Search over pressure for a target mean nearest-neighbour distance in Y2HfGeO7 (Cm)

At which pressure does the mean nearest-neighbour distance of Y2HfGeO7 (Cm) come to 1.9622 Å, within 0.0010 Å? Calculations with r2SCAN in the unnamed plane-wave code are used to answer this. Only the settings 0, 2.5, 5, 7.5 and 10 GPa were available for the runs.

The search begins at 0 GPa, with a result of 1.9686 Å.

It is known that pressure usually brings the atoms closer together. With the current value too high, this points to 2.5 GPa, and the result there is 1.9639 Å.

Since the value moved toward the target without reaching it, the setting is pushed on to 7.5 GPa. The result is 1.9550 Å.

The runs at 2.5 GPa and 7.5 GPa lie on either side of the target, so 5 GPa is chosen next. The result is 1.9591 Å.

Since the target of 1.9622 Å falls between the results for 2.5 GPa and 5 GPa, and no setting lies between these two, no run can meet the tolerance. Setting 2.5 GPa gives the closest value, 1.9639 Å. Interpolating linearly, the target would be reached at about 3.4 GPa.